The task is to find the pressure at which the lattice parameter c of Co3PtSi2Ge2 (Pm) reaches 5.89 Å, within 0.01 Å. Calculations with PET-MAD-S 1.6 in UPET 0.3.1 answer it. Settings are fixed in advance. They are 0, 3, 6 and 12 GPa, and runs are possible at these only.

The opening run uses 0 GPa. It yields 5.92 Å. So far the result is too high. Since pressure usually shortens the lattice parameters, the search moves to 6 GPa. That run gives 5.86 Å. The last two runs define a straight line. It meets the target near 3.0 GPa. The run is made at 3 GPa, the nearest setting, and gives 5.89 Å. The result meets the target of 5.89 Å within the tolerance. The search stops after three runs.